I looked for a band gap of 4.783 eV, within 0.100 eV, among 12 crystals of space group C2. Each candidate was calculated in turn, using PBE in CP2K.

The table lists the mean nearest-neighbour distance of every candidate. These values come from earlier calculations.

```
candidate      mean nearest-neighbour distance (Å)
MgZn2Cd3O6                                   2.072
V2ZnCdO7                                     1.800
Si4C                                         2.058
Zn2Sn2AsP3                                   2.455
GeTe4C                                       2.357
Al5In3As2P6                                  2.444
NaLiTa2Ge2O10                                1.868
YAlSi2O7                                     1.714
Nb6As5P                                      2.599
HfW2O6                                       1.914
Sn2TeS3                                      2.515
W2MoSi3Ge3                                   2.624
```

Earlier results for crystals of space group C2 show that those with a larger mean nearest-neighbour distance mostly have a smaller band gap. I used that to pick the next candidate. I started with Al5In3As2P6, which gave 1.634 eV. The value was too low, so the next candidate needed a smaller mean nearest-neighbour distance. V2ZnCdO7 has 1.800 Å. Its result was 2.400 eV. That falls short. A crystal with a smaller mean nearest-neighbour distance should help, so I ran YAlSi2O7, whose mean nearest-neighbour distance is 1.714 Å. It gave 4.789 eV. That matches 4.783 eV within the tolerance. This is the one. It took three runs.